At which biaxial strain in the (0001) plane does the mean nearest-neighbour distance of WS2 (P6_3/mmc) reach 2.4084 Å, within 0.0010 Å? This is answered by calculations with LDA in SIESTA 5.4.2. Calculations are available only at the following settings: -2.4, -1.2, 0, +1.2 and +2.4 %.

A first calculation at 0 % returns 2.3931 Å. The present result is too low, and stretching a crystal usually moves its atoms apart. This points to +1.2 % as the next setting. There the value comes out at 2.4007 Å. The last two runs, joined by a straight line, point to roughly +2.4 %. The closest setting that can be used is +2.4 %, and it yields 2.4087 Å. With this the target of 2.4084 Å is met within the tolerance, and the search is complete.